**Finding a target shear modulus among crystals of two elements**

The aim was to find, among 10 crystals of two elements, one whose shear modulus is 99.31 GPa to within 3.00 GPa. I used PET-OMat-S in UPET and calculated one candidate at a time.

The following table shows, for every candidate, the mean nearest-neighbour distance known from earlier calculations.

```
candidate,structure,mean nearest-neighbour distance (Å)
Mn2P,I4/mcm,2.314
Fe2Ni3,Immm,2.489
GeC7,P-43m,1.655
Si3Ge7,Imm2,2.423
Nb3Bi,Pm-3n,2.778
LiMg7,P-6m2,3.130
LiMg2,P6_3/mmc,3.050
MoAs,NiAs type,2.566
InSn5,F222,3.064
CoRh,P2/m,2.554
```

For crystals of two elements, earlier results indicate that a larger mean nearest-neighbour distance mostly goes with a smaller value of shear modulus, and I chose the candidates with this in mind. I started with LiMg2, which gives 17.24 GPa. Too low, so I looked for a smaller mean nearest-neighbour distance and took MoAs (2.566 Å). The result is 96.39 GPa. This is the crystal sought, with a value that matches 99.31 GPa within the tolerance.